Finding the share of Sb replaced by Bi at which GaSb (zinc blende) reaches a given lattice parameter a

This search looked for the share of Sb replaced by Bi that brought the lattice parameter a of GaSb (zinc blende) to 6.35 Å, with a tolerance of 0.01 Å, using HSE06 in the unnamed code. The set of settings at which runs could be made was restricted to 0, 25, 50, 75 and 100 %.

Starting at 75 %, the calculated value was 6.30 Å.

As the value fell short of the target and one run could not show the direction, a second run was made at 100 %. It returned 6.35 Å. This met the tolerance, and no further runs were needed. In total, two runs were made.